The goal is a minimum optical phonon frequency of 110.6 cm⁻¹, within 5.0 cm⁻¹, among 11 crystals that contain cobalt. We calculate candidates one by one with EAM in LAMMPS.

The table below lists the volume per atom of each candidate from earlier calculations.

```json
[
  {"candidate": "Fe7CoNi5Pt", "structure": "P4mm", "volume per atom (Å³)": 11.544},
  {"candidate": "FeCo2Ni", "structure": "Cmmm", "volume per atom (Å³)": 11.163},
  {"candidate": "Ti7CoCu8", "structure": "Pmm2", "volume per atom (Å³)": 14.449},
  {"candidate": "Co3Ni3Cu2", "structure": "Pmm2", "volume per atom (Å³)": 11.201},
  {"candidate": "CoNiPt2", "structure": "Cm", "volume per atom (Å³)": 12.739},
  {"candidate": "CoNi3", "structure": "P4/mmm", "volume per atom (Å³)": 11.102},
  {"candidate": "CoPt", "structure": "Pmma", "volume per atom (Å³)": 12.717},
  {"candidate": "TaCo3", "structure": "Cu3Au type", "volume per atom (Å³)": 12.333},
  {"candidate": "Co2Ag", "structure": "CdI2 type", "volume per atom (Å³)": 13.355},
  {"candidate": "Fe2Co2Ni3Pt", "structure": "Pmm2", "volume per atom (Å³)": 11.387},
  {"candidate": "Fe3CoNiPd", "structure": "Amm2", "volume per atom (Å³)": 12.123}
]
```

Among crystals that contain cobalt, a larger volume per atom mostly goes with a lower minimum optical phonon frequency, according to earlier results. This guides which candidate we try.

1. First comes FeCo2Ni, with a result of 116.7 cm⁻¹.
2. This is too high, so we move to a crystal with a larger volume per atom: Co3Ni3Cu2, with 11.201 Å³. It gives 119.5 cm⁻¹.
3. For Co3Ni3Cu2, the value goes the wrong way, which shows that the volume per atom is not all that counts. Since the value is too high, we try Fe7CoNi5Pt, which has a larger volume per atom (11.544 Å³). It gives 40.2 cm⁻¹.
4. The value falls short, and Fe2Co2Ni3Pt (volume per atom 11.387 Å³, which is smaller) comes next, giving 110.8 cm⁻¹.

This is the crystal we look for, and no further candidates are needed.